Among 13 crystals that contain silver, the question is which has a mean nearest-neighbour distance of 2.1547 Å, within 0.0300 Å. To answer it, candidates are calculated in turn with PBEsol in VASP 6.6.1. Before the search begins, the mean atomic mass is already available for every candidate, as shown below.

| candidate | mean atomic mass (u) |
|---|---|
| Mg3Ag13 (P4mm) | 92 |
| Ag2BrCl (R-3m) | 83 |
| TaAg3 (P4/mmm) | 126 |
| In3AgSe2N2 (P-4m2) | 80 |
| ZnAgF3 (cubic perovskite) | 46 |
| NaCo2AgO4 (C2/m) | 39 |
| LiCuAgTe2 (C2/m) | 87 |
| Co5CuAg2 (P3m1) | 72 |
| Ag2O (antifluorite) | 77 |
| ZnAg2C4S4N4 (C2/c) | 34 |
| LiAg2Ge (Heusler) | 74 |
| Cu2AgIr (P4/mmm) | 107 |
| Ag2S (P4_32_12) | 83 |

For crystals that contain silver, previous results suggest a simple guide: where the mean atomic mass is higher, the mean nearest-neighbour distance is mostly larger as well. The candidates are picked with this in mind. First calculated is Ag2S, and the result is 2.4987 Å. Since the result lies above the target, we turn to a crystal with a lower mean atomic mass. This is Co5CuAg2, at 72 u, and it gives 2.4784 Å. That is too high, so the next candidate has a lower mean atomic mass: ZnAgF3, with 46 u. It gives 2.1611 Å. This crystal meets the target of 2.1547 Å, and the search stops after three runs.